Ti (hcp): setting the density by biaxial strain in the (0001) plane

Using VASP with PBE, we look for the biaxial strain in the (0001) plane at which the density of Ti (hcp) comes to 4.585 g/cm³, to within 0.007 g/cm³. At settings other than -2.4, -1.6, -0.8 and 0 %, no runs can be done.

Starting at -1.6 % yields 4.666 g/cm³. So far the result is too high. Because stretching a crystal usually lowers its density, the search turns to 0 %. The run there gives 4.581 g/cm³.

The target of 4.585 g/cm³ is met within the tolerance, and the search is complete after two runs. Exactly 4.585 g/cm³ would correspond, by interpolation, to about -0.075 %.